At which strain along [100] under uniaxial stress does the volume per atom of Na2LaYO4 (C2/m) reach 15.441 Å³, within 0.020 Å³? We answer this with SevenNet-l3i5 calculations in SevenNet 0.13.0. Only -3, -2, -1 and 0 % are available as settings for the runs.

The first run, at −2 %, gives 15.208 Å³.
The current value is too low. Physics tells us that stretching a crystal usually gives it more volume. On that basis we pick −1 % next and get 15.319 Å³.
A straight line through the last two runs reaches the target at about +0.1 %. The nearest available setting is 0 %, which gives 15.430 Å³.
This lies within the tolerance, so the search stops here after three runs.